I sought, among 14 films with (11-20) faces, a crystal with an electron affinity of 3.7 eV within 0.1 eV. The electron affinity was computed with PBE in SIESTA, one candidate at a time. Earlier calculations provide the band gap of every candidate, and I collect them here.

```
candidate             crystal structure                    film  band gap (eV)
AlInAsP(11-20)                      R3m                   4.1 Å          2.019
ZnSiN2(11-20)                      P3m1                   6.1 Å          1.378
NiAs2O6(11-20)                    P-31m                   7.3 Å          0.705
MgSiO3(11-20)                       R-3                   7.2 Å          3.322
ScGaIn2O6(11-20)                  P-6m2                   3.4 Å          2.134
Ga2SbP(11-20)                      P3m1                   4.1 Å          1.584
CuScO2(11-20)                  P6_3/mmc                   8.1 Å          2.240
Cd5SeS4(11-20)                      R3m                   8.5 Å          1.783
ZnHg2SeS2(11-20)                   P3m1                   6.2 Å          1.513
AlGa2In2As5(11-20)                  R3m                   4.2 Å          1.764
Ga5In10As11N4(11-20)                  –  11 Å, N at the surface          0.206
GaInSb2(11-20)                      R3m                   6.8 Å          0.216
Ge3Sn(11-20)                        R3m         8.5 Å, H-capped          0.762
Si2GeSn(11-20)                      R3m         6.2 Å, H-capped          1.488
```

Among films with (11-20) faces, a larger band gap has mostly gone together with a smaller electron affinity in earlier results, and I let this guide my choice.

A first calculation, for MgSiO3(11-20), gives 3.2 eV. Too low. The next choice is therefore CuScO2(11-20), with a smaller band gap of 2.240 eV. Its result is 2.0 eV. The result for CuScO2(11-20) moved away from the target, contrary to the rule of thumb, so the band gap is evidently not all that matters. I continue the search nonetheless. As the value is too low, I went on to Ge3Sn(11-20), whose band gap of 0.762 eV is smaller. The calculation gives 3.7 eV. This is the crystal I was looking for, so the search ends here, after three runs.